Which of 10 films with (10-10) faces that contain oxygen has a work function of 5.614 eV, within 0.080 eV? We answer this by calculating the work function of one candidate after another with PBE in VASP 6.6.1.

Earlier calculations provide the mean nearest-neighbour distance of each candidate, listed as follows.

\begin{tabular}{lrrr}
\hline
candidate & crystal structure & film & mean nearest-neighbour distance (Å) \\
\hline
Zn3CuO4(10-10) & – & 11 Å, Cu at the surface & 1.939 \\
CrAgO2(10-10) & R-3m & 5.2 Å & 1.924 \\
Ti3S2O(10-10) & – & 8 Å, O at the surface & 2.298 \\
MgCd2O3(10-10) & P-3m1 & 8.4 Å & 2.143 \\
InCuO2(10-10) & R-3m & 4.8 Å & 1.887 \\
NaInO2(10-10) & R-3m & 3.8 Å & 2.165 \\
CuRhO2(10-10) & R-3m & 4.5 Å & 1.858 \\
TiO(10-10) & P-62m & 16.0 Å & 2.023 \\
MnZn3O4(10-10) & – & 11 Å, Mn at the surface & 1.965 \\
HfTa2O6(10-10) & P-3m1 & 9.4 Å & 2.028 \\
\hline
\end{tabular}

Earlier results for films with (10-10) faces that contain oxygen show that those with a larger mean nearest-neighbour distance mostly have a smaller work function. This guides the choice of candidates. NaInO2(10-10) is calculated first and gives a work function of 5.081 eV. The value is too low. We therefore turn to MgCd2O3(10-10), whose mean nearest-neighbour distance is smaller at 2.143 Å, and obtain 5.112 eV. Being below the target, the result calls for a smaller mean nearest-neighbour distance. The next candidate, HfTa2O6(10-10) at 2.028 Å, gives 4.119 eV. With HfTa2O6(10-10), the result departs further from the target, contrary to expectation. Factors other than the mean nearest-neighbour distance therefore matter, and we continue. To raise the result, we select CuRhO2(10-10), with a smaller mean nearest-neighbour distance of 1.858 Å. Its value is 5.574 eV. This crystal meets the target, and no further candidates are examined.